Task for AlGa3P4 (Amm2): tune the pressure until the lattice parameter b hits 7.60 Å, within 0.01 Å. All runs use rSCAN in GPAW. We can run the calculations only at 0, 1.5, 3, 4.5 and 6 GPa.

Starting point 0 GPa. Result: 7.75 Å. The current value is too high. Because pressure usually shortens the lattice parameters, the search continues with 3 GPa and gets 7.67 Å. A straight line through the last two runs reaches the target at about 5.6 GPa. The nearest available setting is 6 GPa, and it gives 7.60 Å. That is within the tolerance. The search takes three runs in total.